For BaClF (P4/nmm), the density depends on biaxial strain in the (001) plane. Which value gives 4.352 g/cm³, within 0.005 g/cm³? PBE calculations in VASP 6.6.1 decide. Each run must use one of the listed settings. These are 0, +0.8, +1.6 and +2.4 %.

The search begins at 0 %, with a result of 4.440 g/cm³.

Our value is too high. Because stretching a crystal usually lowers its density, the search moves toward +1.6 %. That run gives 4.379 g/cm³.

A straight line through the last two runs reaches the target near +2.31 %. The closest available setting is +2.4 %. It gives 4.349 g/cm³.

Close enough. The target of 4.352 g/cm³ is reached, and the search ends after three runs.